We looked for a crystal with a shear modulus of 62 GPa, give or take 4 GPa, among 11 crystals of space group Cm. Candidates were calculated one by one with PET-OMat-S in UPET 0.3.1. The volume per atom of every candidate is already known from earlier calculations:

| candidate | volume per atom (Å³) |
|---|---|
| HfIn2GeO7 | 14.54 |
| InB5P6 | 13.79 |
| Ga4In2As3N3 | 18.59 |
| WMoAs2P2 | 15.97 |
| Ni2PdPt2 | 13.76 |
| Pd6Pt2SiGe7 | 16.52 |
| Al2GaSbP2 | 23.59 |
| SrCaLiPt | 30.30 |
| Ga2In2Te5S | 34.06 |
| Ti3CrCN3 | 9.52 |
| Ti2BiSbO6 | 14.01 |

The choice is guided by earlier results for crystals of space group Cm, where the shear modulus is mostly lower when the volume per atom is larger.

The search begins with SrCaLiPt, at 13 GPa. Since that is too low, we pick Ga4In2As3N3, whose volume per atom is smaller at 18.59 Å³. Its result is 41 GPa. A straight line through the last two results puts the target at a volume per atom of about 9.81 Å³. Of the crystals left, Ti3CrCN3 comes nearest (9.52 Å³) and gives 156 GPa. Drawing a straight line through the last two points, the target should sit near a volume per atom of 16.93 Å³. Pd6Pt2SiGe7 is nearest among those left, with 16.52 Å³, and comes out at 46 GPa. A linear estimate from the last two results points to a volume per atom of about 15.50 Å³. The closest remaining candidate is WMoAs2P2, at 15.97 Å³, and it gives 101 GPa. This search comes up empty. The results from five runs and the selection rule put the wanted volume per atom between 15.97 Å³ and 16.52 Å³, and no remaining candidate has a value in that span. For reference, the closest was Pd6Pt2SiGe7 at 46 GPa.